For AlN (wurtzite), we looked for the biaxial strain in the (10-10) plane at which the strain normal to the plane was 0.649 %, give or take 0.060 %. We ran MACE-MPA-0 in MACE 0.3.16 at one setting after another. We restricted ourselves to -1, -0.5, +0.5 and +1 %, because no calculations could be carried out at any other setting.

The first run, at +1 %, gave -0.608 %.

We were too low at this stage. Since a crystal that is stretched in a plane usually gets thinner across it, we moved to -0.5 %, on the side that should correct this. That run gave 0.313 %.

A linear estimate from the last two runs put the target near -1.05 %. We used -1 %, the closest setting we could take, and obtained 0.628 %.

That was close enough, and the search ended here.